The goal is a density of 5.438 g/cm³, within 0.200 g/cm³. We test 12 crystals of three elements one by one, using PBE in VASP 6.6.1.

We already know the mean atomic mass of all candidates. The table shows it.

| candidate | structure | mean atomic mass (u) |
|---|---|---|
| ScInF6 | Fm-3m | 34.22 |
| Zn3BiO | Pm-3m | 84.22 |
| YAlSe3 | P4/mmm | 70.56 |
| Al2SiF2 | P6_3/mmc | 24.01 |
| Zr3SnO8 | Cmmm | 43.36 |
| Ga2PdTe3 | R-3m | 104.78 |
| ScGa2N3 | Cmc2_1 | 37.74 |
| Zr4TiC5 | P-1 | 47.28 |
| ZnCd2Te3 | R-3m | 112.17 |
| PrWCl2 | P4/mmm | 98.91 |
| HfGa2As2 | P-6m2 | 93.56 |
| Cd3Te2Se | I-4m2 | 111.90 |

This trend holds for crystals of three elements in earlier results: a higher mean atomic mass mostly means a higher density. It guides the next choice.

A first calculation, for HfGa2As2, gives 7.199 g/cm³.

Too high, so a crystal with a lower mean atomic mass is tried: Zr4TiC5, at 47.28 u, which gives 6.266 g/cm³.

Since the value is too high, we try ScInF6. Its mean atomic mass of 34.22 u is lower. The result is 3.227 g/cm³.

A linear estimate from the last two results points to a mean atomic mass near 43.72 u. The closest remaining candidate is Zr3SnO8 (43.36 u). Its result is 5.548 g/cm³.

This crystal matches the target of 5.438 g/cm³. No further candidates are needed.